The aim is to identify which of 10 crystals that contain oxygen has a density of 5.68 g/cm³ within 0.10 g/cm³. Candidates are calculated one after another with PET-MAD-S 1.6 in UPET 0.3.1.

For all candidates, the mean atomic mass is available in advance, as listed below.

\begin{tabular}{lrr}
\hline
candidate & structure & mean atomic mass (u) \\
\hline
Li2BiSbO6 & P4/m & 44.1 \\
Ag2PbO2 & C2/c & 91.0 \\
AlInCu2W4O16 & C2 & 52.5 \\
ZrHfO4 & I4\_1/a & 55.6 \\
YGaO3 & C2/m & 41.3 \\
In2O3 & Ia-3 & 55.5 \\
AlHgW2O8 & C2/c & 60.3 \\
TaAlO4 & P2/c & 45.3 \\
BPO4 & I-4 & 17.6 \\
CaZnO2 & R-3m & 34.4 \\
\hline
\end{tabular}

The choice of candidates is guided by earlier results for crystals that contain oxygen, in which a higher mean atomic mass mostly goes with a higher density. The calculation of YGaO3 is carried out first and gives 5.08 g/cm³. A higher mean atomic mass is sought in the next candidate because the last result lies below the target. This leads to TaAlO4, with 45.3 u, which gives 7.49 g/cm³. This result is above the target, so a crystal with a lower mean atomic mass is taken next: Li2BiSbO6, whose mean atomic mass is 44.1 u. It gives 6.13 g/cm³. The search was ended at this stage. According to the guiding rule and the values computed so far, a mean atomic mass between 41.3 u and 44.1 u would be required. None of the untried candidates has a mean atomic mass in that range. The closest value, 6.13 g/cm³, was obtained for Li2BiSbO6.